This entry looks for the strain along [001] under uniaxial stress at which MnNF (Pmn2_1) has a volume per atom of 10.575 Å³, within 0.010 Å³. The runs use PBEsol in VASP. No setting other than -2, -1, 0, +1 and +2 % is open for a run.

The first calculation is done at 0 %. It gives 10.516 Å³. So far the result is too low. Since stretching a crystal usually gives it more volume, the search moves to +1 %. The value there is 10.577 Å³. That is within the allowed distance from 10.575 Å³. The search is complete. Interpolating between runs gives about +0.97 % for exactly 10.575 Å³.